### Searching crystals that contain silicon for a chosen band gap

Using PBE+D2 in ABINIT 10.8.3, we calculate the band gap of 13 crystals that contain silicon one at a time until one reaches 2.2 eV, within 0.2 eV. All structures here are relaxed beforehand with PBE.

The table lists the mean atomic mass of each candidate, which we already know.

\begin{tabular}{lrr}
\hline
candidate & structure & mean atomic mass (u) \\
\hline
Si7Ge & Pmm2 & 34 \\
AlAgSi2N4 & I-4 & 31 \\
SiO2 & P3\_221 & 20 \\
Si7Sn & Pmm2 & 39 \\
SiO2 & C222\_1 & 20 \\
SiO2 & rutile & 20 \\
SiO2 & C2/c & 20 \\
Si2Ge3SnN8 & Pm & 36 \\
Si7C & Pmm2 & 26 \\
LiAlSi2N4 & I-4 & 18 \\
MgSc2SiO6 & P-6m2 & 24 \\
MgAl2SiO6 & P-6m2 & 20 \\
SiO2 & P6\_222 & 20 \\
\hline
\end{tabular}

Earlier results on crystals that contain silicon point to a trend: where the mean atomic mass is higher, the band gap is mostly smaller. This trend guides the choice.

For SiO2 (C2/c), our first candidate, the band gap is 5.6 eV. Since the value lies above the target, we move to a higher mean atomic mass and take AlAgSi2N4, at 31 u. It yields 1.7 eV. That is too low, so we turn to a crystal with a lower mean atomic mass: Si7C, with 26 u. It gives 0.0 eV. The value for Si7C departs from the target, against expectation. We keep in mind that the mean atomic mass is only a guide, and go on. We need a higher value, so we choose MgSc2SiO6, with a lower mean atomic mass of 24 u. Its result is 2.1 eV. That value matches the target, 2.2 eV, and the search ends after four runs.